### Locating a target value of maximum zone-centre phonon frequency without LO shift among crystals of space group Cmmm

We sought, among 9 crystals of space group Cmmm, a crystal with a maximum zone-centre phonon frequency without LO shift of 698.04 cm⁻¹, within 20.00 cm⁻¹. The maximum zone-centre phonon frequency without LO shift was calculated for one candidate at a time with PBEsol in VASP. The following table lists, for each candidate, the volume per atom established in earlier calculations.

<table>
<tr><th>candidate</th><th>volume per atom (Å³)</th></tr>
<tr><td>IrWO4</td><td>10.992</td></tr>
<tr><td>TaAl</td><td>16.367</td></tr>
<tr><td>ZrHf3O8</td><td>10.617</td></tr>
<tr><td>BaSrO4</td><td>14.965</td></tr>
<tr><td>VAl</td><td>13.852</td></tr>
<tr><td>Al2CoNi</td><td>11.507</td></tr>
<tr><td>TiMo</td><td>15.382</td></tr>
<tr><td>NbMo</td><td>16.263</td></tr>
<tr><td>NbAl</td><td>16.387</td></tr>
</table>

Previous results for crystals of space group Cmmm show a general tendency for the maximum zone-centre phonon frequency without LO shift to be lower when the volume per atom is larger, and candidates were chosen with this in mind.

The first candidate is VAl, for which the maximum zone-centre phonon frequency without LO shift comes out at 334.49 cm⁻¹. This is too low, so a crystal with a smaller volume per atom was chosen next: ZrHf3O8, with a volume per atom of 10.617 Å³. It gives 695.62 cm⁻¹. The search thus ends with this crystal, whose value agrees with the target of 698.04 cm⁻¹ within the tolerance.